The question is at which strain along [100] under uniaxial stress the minimum direct gap of KNbO3 (Amm2) equals 3.113 eV, to within 0.030 eV. It is answered by LDA calculations carried out in FLEUR. The crystal structures were relaxed beforehand with PBE. Runs are available only at the following settings: -2, -1, 0, +1 and +2 %.

Starting at 0 %, the result is 3.005 eV.

The value is too low, and the direction of change is not yet known. A second run at +1 % gives 2.879 eV.

From a linear estimate the target lies at about -0.9 %. At -1 %, the nearest available setting, the value is 3.132 eV.

The tolerance is met. No further runs are made.